Target: a lattice parameter a of 3.3447 Å within 0.0060 Å for GaInO2 (single layer). Variable: share of In replaced by Na. Calculations: PBE, VASP 6.6.1. Runs can be made only at 0, 33.3, 66.7 and 100 %.

Starting at 33.3 %: 3.2386 Å. Below the target, with no direction known from a single run. Run 2, at 66.7 %: 3.2473 Å.

The last step went the right way but not far enough, so 100 %, further on, is next. It gives 3.3424 Å. The result lies within the tolerance around the target 3.3447 Å. The search stops after three runs.